Which of 11 crystals of space group P-4m2 has a transverse speed of sound of 4.1 km/s, within 0.1 km/s? We calculate the transverse speed of sound for one candidate at a time, using LDA in CP2K. The mean nearest-neighbour distance of each candidate has been calculated before. These results are collected below.

```
candidate   mean nearest-neighbour distance (Å)
ZrTiCo2P2                                  2.36
InBN2                                      1.77
GeSn2C                                     2.32
ZrTiCo2Bi2                                 2.59
Ga2AsP                                     2.37
GePbC2                                     2.04
Hg2TeS                                     2.62
ScInN2                                     2.09
AlIn3P4                                    2.46
InAlSb2                                    2.69
ScAlN2                                     1.95
```

Among crystals of space group P-4m2, a larger mean nearest-neighbour distance has mostly gone with a lower transverse speed of sound in earlier results. This helps us decide which candidate to try.

The first candidate is ZrTiCo2Bi2, which gives 2.4 km/s. The result falls short of the target. So we look for a smaller mean nearest-neighbour distance and take GePbC2, with 2.04 Å. Its result is 3.6 km/s. A linear estimate from the last two results points to a mean nearest-neighbour distance of about 1.81 Å. Among the remaining crystals, InBN2 is closest at 1.77 Å, and it yields 4.3 km/s. A straight line through the last two results puts the target at a mean nearest-neighbour distance of about 1.85 Å. Of the crystals left, ScAlN2 comes nearest, with 1.95 Å. It gives 4.2 km/s. The result lies within the tolerance, so we have found the crystal we wanted after four runs.